**Finding the pressure that gives Be4TeO7 (F-43m) the minimum optical phonon frequency we want**

So, for Be4TeO7 (F-43m): which pressure brings its minimum optical phonon frequency to 155.7 cm⁻¹, to within 2.0 cm⁻¹? We'll work it out with PBEsol, using VASP. We can only run it at 0, 3, 6 and 12 GPa, so those are the settings to pick from.

Starting at 12 GPa, we get 130.3 cm⁻¹. Here the first run already used the outermost setting and landed too low. With only one side left to try, we take 6 GPa, and the result is 147.5 cm⁻¹. The linear estimate from the last two runs puts the target at about 3.1 GPa. At 3 GPa, the nearest option, we get 154.9 cm⁻¹. So we're within the tolerance, and that ends the search.